**Which of the point defects in crystals that contain strontium has the change in volume per atom we want?**

The search here runs through 14 point defects in crystals that contain strontium, looking for a change in volume per atom of 3.89 % within 0.20 %. Each candidate is calculated in turn with PBEsol, using SIESTA. For every candidate, the distance to the site's neighbours is known from previous calculations:

```
candidate   crystal structure                                                             defect  mean distance to neighbours (Å)
Sr2HfRuO6                I4/m                                                            8.33% N                             1.97
SrWO4                  I4_1/a                                                            6.25% N                             1.85
Sr3SiO                   Pnma                                                              25% P                             2.82
BaSrNb2O6              P4/mmm                                                            16.7% F                             2.06
BaSrSi4                  P2/m                                          K-doped, cell of 24 atoms                             3.23
SrLi2             cubic Laves                                         La-doped, cell of 48 atoms                             3.71
SrLiIn3P4               P-43m                                                           8.33% Cd                             2.62
SrAg2                    Imma                                                             25% La                             3.51
SrCl2                fluorite                                         Na-doped, cell of 48 atoms                             2.97
Sr2AsH                 P4/mmm  Ge-doped, −1% biaxial strain in the (001) plane, cell of 32 atoms                             3.22
Sr2RuSnO6                I4/m                                                            16.7% N                             1.99
Ba2SrZr3O9             P4/mmm                                         La-doped, cell of 30 atoms                             2.88
SrCuO2                 P4/mmm                                         Bi-doped, cell of 32 atoms                             2.20
BaSrHf2O6                Cmmm                                                            8.33% N                             2.13
```

Guided by earlier results for point defects in crystals that contain strontium, the search relies on the finding that those with a larger distance to the site's neighbours mostly show a smaller change in volume per atom.

First up is La-doped SrLi2, with a result of -2.00 %. Since the value is below the target, Bi-doped SrCuO2 follows, its distance to the site's neighbours of 2.20 Å being smaller. It returns 3.78 %. That matches the target of 3.89 %, so this crystal is the one sought.